# On the pressure required for a given change in volume per atom in Ti2NbAlC2 (P3m1)

Using the unnamed code and PBE, a series of runs was performed on Ti2NbAlC2 (P3m1) to locate the pressure at which its change in volume per atom equals −4.8 % within 0.2 %. The available settings are limited to 3, 6, 9 and 12 GPa.

Starting at 6 GPa, the calculation returns −3.3 %. A second run at 3 GPa is needed to find the direction, since the value so far is too high. It returns −1.7 %. From a linear estimate based on the last two runs, about 8.8 GPa is expected to give the target. The calculation is therefore run at 9 GPa and returns −4.7 %. This value meets the target within the tolerance, and the search is therefore complete.